Calculations with PBE in VASP are used to find the pressure at which the mean nearest-neighbour distance of GaAlP2 (P3m1) comes to 2.3624 Å, within 0.0009 Å. The runs are limited to 0, 0.5, 1, 1.5 and 2 GPa, and no other settings can be calculated.

A first run was made at 0 GPa, giving 2.3812 Å.

The result so far is too high. Given that pressure usually brings the atoms closer together, the appropriate next setting is 0.5 GPa, and the value obtained with it is 2.3764 Å.

Drawing a straight line through the last two results gives about 1.96 GPa for the target. At 2 GPa, the nearest setting available, 2.3625 Å was found.

The value is accepted, since it falls within the tolerance of the target. The search ends after three runs.